## Locating the biaxial strain in its plane that yields the required band gap in Ge2AsP (single layer)

To find the biaxial strain in its plane giving Ge2AsP (single layer) a band gap of 1.41 eV (tolerance 0.02 eV), a series of PBE calculations was carried out in VASP 6.6.1. The settings open to calculation are limited to 0, +1.5, +3 and +4.5 %.

Starting at 0 %, the result is 1.50 eV. A value above the target from the first run, taken at an end of the range, leaves only one direction open. Next in that direction is +3 %, with a result of 1.23 eV. A straight line through the last two runs reaches the target at about +1.0 %. The nearest available setting is +1.5 %, which gives 1.42 eV. As this is within the tolerance around the target, the search ends.